Which of 12 crystals that contain zirconium has a band gap of 5.0 eV, within 0.2 eV? Candidates are calculated one by one, using r2SCANh in the unnamed plane-wave code. Structural relaxation was carried out separately, with PBEsol, prior to these calculations. Each candidate's mean atomic mass is known in advance, as shown here.

\begin{tabular}{lr}
\hline
candidate & mean atomic mass (u) \\
\hline
Zr2Pb3S7 (I4/mmm) & 85.7 \\
SrZrSO2 (P4/mmm) & 48.6 \\
ZrS2 (P2\_1/c) & 51.8 \\
SrZrTeO2 (P4/mmm) & 67.7 \\
Ba2ZrTiO6 (Amm2) & 51.0 \\
ZrSe2 (P2\_1/c) & 83.1 \\
ZrSiGe2O6 (Pmm2) & 36.1 \\
ZrTiPb2O6 (Pmm2) & 64.9 \\
ZrHfGe2O6 (Pmm2) & 51.1 \\
ZrO2 (P2\_1/c) & 41.1 \\
BaCaZr2O6 (I-42m) & 45.6 \\
SrZrSeO2 (P4/mmm) & 58.0 \\
\hline
\end{tabular}

Among crystals that contain zirconium, a higher mean atomic mass has generally gone with a smaller band gap in earlier results, and the search is steered accordingly.

Starting with ZrTiPb2O6, the band gap comes out at 3.4 eV.

This is below the target, so a crystal with a lower mean atomic mass was chosen next: BaCaZr2O6, whose mean atomic mass is 45.6 u. It gives 5.1 eV.

That identifies the crystal sought. The search is complete after two runs.